This example asks at which biaxial strain in the (001) plane the minimum direct gap of BaSrZr2O6 (P4/mmm) equals 5.95 eV, to within 0.01 eV. We answer it by calculations in GPAW 26.7.0 with PBE0@PBE. Before these calculations, the structures had been relaxed with another method, r2SCAN. Calculations are available only at the following settings: 0, +1.2, +2.4 and +3.6 %.

The search begins at 0 %, where the result is 6.12 eV.

Since the first run already sat at one end of the range of settings and its value was too high, the remaining candidates all lie on one side of it. Of these, +2.4 % comes next, and it gives 5.95 eV.

That is close enough to 5.95 eV, and the search stops after two runs.